A search among crystals that contain hydrogen for a chosen band gap

To find a crystal among 13 crystals that contain hydrogen with a band gap of 6.053 eV, within 0.200 eV, the candidates were calculated one by one with PBEsol+D3(BJ), using GPAW 26.7.0.

Before the search, the volume per atom of every candidate was available from earlier work, and these values were tabulated as follows.

| candidate | structure | volume per atom (Å³) |
|---|---|---|
| NaInH4 | R-3m | 10.60 |
| AlHO2 | Pmmn | 7.77 |
| Cs2NaAlH6 | Fm-3m | 14.41 |
| AlHO2 | Pmn2_1 | 6.95 |
| CaH2O2 | P-3m1 | 10.07 |
| LiH | rock salt | 7.48 |
| NaHF2 | R-3m | 11.62 |
| AgHF2 | R-3m | 13.59 |
| MgH2 | rutile | 9.64 |
| AlHO2 | Pnma | 7.25 |
| InHF2 | P4/mmm | 16.08 |
| CsKNaAlH6 | F-43m | 13.38 |
| LiHF2 | R-3m | 8.42 |

Earlier results for crystals that contain hydrogen showed that those with a larger volume per atom mostly had a smaller band gap, and this guided the choice of candidates.

1. First, AgHF2 was calculated, with a result of 1.371 eV.
2. The result was too low. A candidate with a smaller volume per atom was therefore chosen, AlHO2 (Pmmn) at 7.77 Å³, and it gave 5.324 eV.
3. The value fell short of the target, and AlHO2 (Pmn2_1), whose volume per atom of 6.95 Å³ was smaller, was calculated next. It gave 6.113 eV.

This crystal therefore matched the target of 6.053 eV, and the search was complete after three runs.